This search concerns 13 films with (010) faces, of which one with an ionisation energy within 0.09 eV of 7.39 eV is to be found. Each candidate is evaluated separately in GPAW 26.7.0 with PBEsol.

For each candidate, the band gap has been obtained in earlier calculations. These values are listed here.

\begin{tabular}{lrrr}
\hline
candidate & crystal structure & film & band gap (eV) \\
\hline
TlBiCl4(010) & Cmmm & 5.1 Å & 2.3 \\
TaNbO5(010) & P2\_1/m & 7.7 Å & 2.4 \\
Ga5AsP4(010) & Cm & 7.8 Å & 1.1 \\
Ge3Te2S(010) & Cm & 6.1 Å & 0.5 \\
ZrS2(010) & P2\_1/c & 6.3 Å & 0.8 \\
Bi4Te3S3(010) & Cm & 4.2 Å & 1.4 \\
Na2SO4(010) & Fddd & 12.2 Å & 4.4 \\
ZrO2(010) & Pnma & 6.0 Å & 4.9 \\
NaAgH2F4(010) & C2/m & 5.3 Å & 2.9 \\
Bi4PClO4(010) & C2/m & 3.8 Å & 1.0 \\
Pb2O3(010) & Cmcm & 22.2 Å & 1.1 \\
SiGeSn(010) & Cm & 4.2 Å, H-capped & 1.8 \\
Al5InP6(010) & Cm & 17.6 Å & 1.1 \\
\hline
\end{tabular}

In earlier results for films with (010) faces, the band gap and the ionisation energy mostly rise together: a larger band gap goes with a higher ionisation energy. This trend is used in selecting the next candidate. Starting with TaNbO5(010), a value of 6.51 eV was obtained. As the last result is too low, NaAgH2F4(010), with a larger band gap (2.9 eV), was calculated next and gave 5.77 eV. The result for NaAgH2F4(010) moved away from the target, contrary to the rule of thumb, so the band gap is evidently not the only factor. The search continues. Being below the target, the result points to a larger band gap. For ZrO2(010) (band gap 4.9 eV), the calculation gave 7.41 eV. The value falls within the tolerance, so the search was stopped at this crystal.